# A worked example: screening crystals that contain nitrogen by effective hole mass

Here we search among 14 crystals that contain nitrogen for an effective hole mass of 0.563 mₑ. A result within 0.040 mₑ counts as a match. We calculate the candidates one after another with PBEsol in SIESTA 5.4.2. Before these calculations, the crystal structures had been relaxed with PBE.

Here are the candidates together with their band gaps, taken from earlier calculations.

```
candidate	structure	band gap (eV)
YAlInN3	P-3m1	1.2
YScAl2Ga4N8	I-4m2	1.7
Al3In2As3N8	Pm	0.7
YGa5N6	P3m1	1.5
ZrHfSi2Ge2N8	Pm	1.9
Ga3In4BN8	Pm	0.4
Hf3Ge3N8	P-6	1.3
YAl5N6	C2/m	1.7
Sc2InN3	P-3m1	0.4
Sc5InN6	R32	1.1
Al2GaIn3N6	C2/m	1.0
Sc4InN5	R-3m	0.4
YAlGaN3	Imm2	1.3
ScAlInN3	P2_1/m	1.6
```

Earlier calculations on crystals that contain nitrogen show a trend that guides our choice: crystals of this kind with a larger band gap mostly have a larger effective hole mass.

The first candidate is Ga3In4BN8. Its effective hole mass comes out as 0.157 mₑ. Too low, so next comes Al2GaIn3N6 with a larger band gap of 1.0 eV, giving 0.569 mₑ. That is within the tolerance, which means we have found the crystal we wanted.